The biaxial strain in the (001) plane at which La2YAl3O9 (Cmmm) attains a chosen minimum direct gap

We next determine the biaxial strain in the (001) plane that gives La2YAl3O9 (Cmmm) a minimum direct gap of 3.25 eV, within 0.02 eV, through a series of optB88-vdW calculations in SIESTA 5.4.2. The geometries used throughout were relaxed beforehand with PBEsol, a different method from the one used for the properties. Runs are available at 0, +0.8, +1.6 and +2.4 % and at no other settings.

Our first calculation was done at +1.6 %. It yields 3.37 eV. This is too high. We needed a second point to see which direction helps and chose 0 %, which gives 3.58 eV. From a straight line through the last pair of results, the target should be reached near +2.51 %. The nearest setting available to us is +2.4 %, and it yields 3.26 eV. The result falls within the tolerance, so this setting is the one we keep.

All of the runs described above are summarised in the following table, in chronological order.

```
strain (%)  minimum direct gap (eV)
1.6                            3.37
0                              3.58
2.4                            3.26
```